The density of crystals of the Cu3Au type: looking for a target value

Which of 8 crystals of the Cu3Au type has a density of 8.63 g/cm³, within 0.30 g/cm³? To find out, the density was calculated for one candidate after another with PBE in VASP. For each candidate, the known mean atomic mass is shown in the table below.

<table>
<tr><th>candidate</th><th>mean atomic mass (u)</th></tr>
<tr><td>InPt3</td><td>175.0</td></tr>
<tr><td>TiZn3</td><td>61.0</td></tr>
<tr><td>Cs3Nb</td><td>122.9</td></tr>
<tr><td>CsLi3</td><td>38.4</td></tr>
<tr><td>K3W</td><td>75.3</td></tr>
<tr><td>BeGa3</td><td>54.5</td></tr>
<tr><td>BeH3</td><td>3.0</td></tr>
<tr><td>RuSn3</td><td>114.3</td></tr>
</table>

For crystals of the Cu3Au type, earlier results suggest that a higher mean atomic mass usually goes with a higher density. This trend helped to decide which candidate to try next.

First, BeH3 was calculated, and the result is 1.18 g/cm³. The value is below the target, so the next candidate has a higher mean atomic mass. This is K3W (75.3 u), which gives 3.08 g/cm³. The result falls short of the target, so RuSn3 was chosen for its higher mean atomic mass (114.3 u). It gives 8.67 g/cm³. This lies close enough to the target of 8.63 g/cm³, so the search ended with this crystal after three runs.